**Locating a desired value of mean nearest-neighbour distance among crystals of space group Cm**

Which of 11 crystals of space group Cm comes to a mean nearest-neighbour distance of 2.55 Å, within 0.02 Å, was determined through successive PET-OMat-S calculations in UPET 0.3.1, one candidate per run. For all candidates, the mean atomic mass is known beforehand, as shown below.

```
candidate   mean atomic mass (u)
Cd4Se3S                     89.8
Al2SbAs2P                   59.4
ZrTi2GeO8                   32.3
TaNbSbAs2P                  96.1
Ta3Te5Se                   140.0
NbN                         53.5
Zn2HgPbTe4                 131.1
Si5GePb2                    78.4
MgZn2CdS4                   49.5
W3Si4Ge2                    89.9
Si7GeSn2                    50.7
```

Earlier results for crystals of space group Cm show that those with a higher mean atomic mass mostly have a larger mean nearest-neighbour distance, and this trend guided the choice.

The search begins with Zn2HgPbTe4, which gives 2.75 Å. Since the value exceeds the target, the next candidate is TaNbSbAs2P, whose mean atomic mass is lower at 96.1 u. Its result is 2.65 Å. The straight line connecting the two most recent results reaches the target at a mean atomic mass of about 61.1 u, so Al2SbAs2P, with 59.4 u, is calculated next. It gives 2.45 Å. Drawing a straight line through the last two points suggests a mean atomic mass of roughly 77.7 u, and Si5GePb2, at 78.4 u, is the closest candidate left. Its value is 2.48 Å. Since the value falls short of the target, the next candidate is Cd4Se3S, whose mean atomic mass is higher at 89.8 u. Its result is 2.63 Å. The search ended without a match. Taken together, the results and the rule that guided the search place the sought crystal at a mean atomic mass between 78.4 u and 89.8 u, yet none of the remaining candidates falls within that interval. The closest value obtained was that of Si5GePb2, at 2.48 Å.